The target is a formation energy of -0.389 eV/atom for Ga3AsP2 (Cc), to within 0.007 eV/atom. The setting varied is share of Ga replaced by In, and each run uses r2SCAN+rVV10 in the unnamed code. Runs exist for 0, 33.3, 66.7, 83.3 and 100 % only.

The search begins at 83.3 %, with a result of -0.367 eV/atom.

Too high, and with only one point the trend is unknown. A run at 100 % gives -0.354 eV/atom.

A straight line through the last two runs reaches the target at about 55 %. The nearest available setting is 66.7 %, which gives -0.387 eV/atom.

That result meets the target of -0.389 eV/atom within the tolerance, so no further runs are needed.

The table below gives every run in the sequence in which it was performed.

```
share replaced (%)  formation energy (eV/atom)
83.3                                    -0.367
100                                     -0.354
66.7                                    -0.387
```